### Thickness of a film with (010) faces as a control on the band gap of InAgS2 (Pna2_1)

The aim is to find the thickness of a film with (010) faces at which InAgS2 (Pna2_1) attains a band gap of 1.48 eV, to within 0.05 eV. Calculations with r2SCAN in the unnamed code provide the answer. We restrict the runs to 4.1, 8.2, 12.3 and 16.3 Å, and no intermediate settings are computed.

We begin at 4.1 Å and obtain 2.33 eV.

With the first run at the edge of the range and its value too high, every remaining candidate lies on one side. The search turns to 12.3 Å and obtains 1.45 eV.

With this result inside the tolerance, the search concludes.